This search concerns Li2Si2O5 (Ccc2) and its formation energy. The target is -2.1300 eV/atom, with a tolerance of 0.0400 eV/atom. The setting to vary is the share of Si replaced by Ge, and the runs use LDA in Quantum ESPRESSO. The available settings are limited to 0, 25, 50, 75 and 100 %.

The first run is at 25 %. It gives -2.7500 eV/atom.

This value is too low. One run does not show which way to go. A second run is therefore made at 50 %. It gives -2.5415 eV/atom.

A linear estimate from the last two runs puts the target near 99 %. The closest setting that can be used is 100 %. The run there gives -2.1309 eV/atom.

The target of -2.1300 eV/atom is met at 100 %, with -2.1309 eV/atom.